We're looking through 14 crystals that contain selenium for a density of 2.6 g/cm³, with a tolerance of 0.2 g/cm³. The density of each candidate is calculated with PET-OMAD-S in UPET 0.3.1 as we go.

Already known for each candidate is its mean atomic mass, shown below.

| candidate | mean atomic mass (u) |
|---|---|
| Cd2Hg6SeS7 (Cm) | 108 |
| Cu3PSe4 (P-43m) | 67 |
| W2MoSe9 (Cmmm) | 98 |
| Li3V3SeS5 (Cm) | 34 |
| HfSnSe4 (Imma) | 102 |
| W2Se3O3 (Cmmm) | 82 |
| CuAgHgSiSe4 (I-4) | 89 |
| HfTiSe4 (P-4m2) | 90 |
| Pb6Te2SeS3 (C2/m) | 139 |
| HfGeSe (P4/nmm) | 110 |
| ZnCd4Te3Se2 (Imm2) | 106 |
| MgZn8CdSe10 (P3m1) | 72 |
| K4TeSe (P4/mmm) | 60 |
| ZnCdSe2 (P-4m2) | 84 |

Here is what guides the choice: among crystals that contain selenium, a higher mean atomic mass mostly goes with a higher density, going by earlier results.

We start with W2MoSe9, whose density comes out as 5.2 g/cm³.

The result exceeds the target, and the search turns to a lower mean atomic mass. The choice is K4TeSe, at 60 u, which yields 2.5 g/cm³.

So this is the crystal we were looking for.